For Mg2ZnO3 (P-3m1), we look for the biaxial strain in the (0001) plane at which the band gap comes to 3.21 eV, allowing a deviation of 0.01 eV. Each run uses PBE in FLEUR. The crystal structures used here had previously been relaxed with LDA. Calculations are available only at the following settings: -1.2, 0, +1.2 and +2.4 %.

Starting at 0 %, the calculation yields 3.40 eV. The value is too high, but one result does not show the direction. A second run at +2.4 % gives 3.21 eV. That value lies close enough to the target of 3.21 eV, and the search stops after two runs.